Identifying a crystal with a given c-axis phonon-limited resistivity at 300 K among crystals of two elements

The task is to find, among 13 crystals of two elements, a crystal whose c-axis phonon-limited resistivity at 300 K is 63.62 μΩ cm, within 2.00 μΩ cm. Each candidate is calculated in turn with PBEsol as implemented in the unnamed code. Values of the Drude plasma energy are already available for all candidates from earlier calculations and are summarized in the following table.

| candidate | structure | Drude plasma energy (eV) |
|---|---|---|
| LaZn5 | P6/mmm | 4.2 |
| Ta2Nb3 | R-3m | 7.3 |
| In2Au | P4/mmm | 6.9 |
| Al3Os2 | I4/mmm | 4.4 |
| NbMo2 | P-3m1 | 8.2 |
| V3W | P4/mmm | 7.6 |
| Zr3C2 | P-3m1 | 3.4 |
| Pt2Ge | I4/mmm | 7.0 |
| VNi3 | I4/mmm | 3.9 |
| Al4Co | I4/m | 5.1 |
| TaNi3 | I4/mmm | 4.3 |
| AuSn2 | R-3m | 7.4 |
| NbMo2 | I4/mmm | 7.5 |

For crystals of two elements, earlier results indicate that the c-axis phonon-limited resistivity at 300 K is mostly lower when the Drude plasma energy is higher. The search makes use of this. We start with Al4Co, which gives 9.74 μΩ cm. The value falls short of the target, so we turn to a lower Drude plasma energy and calculate VNi3 (3.9 eV), which yields 13.48 μΩ cm. This is too low, so a crystal with a lower Drude plasma energy comes next: Zr3C2, whose Drude plasma energy is 3.4 eV. It gives 63.29 μΩ cm. This value agrees with the target of 63.62 μΩ cm within the tolerance, so this crystal is the one looked for.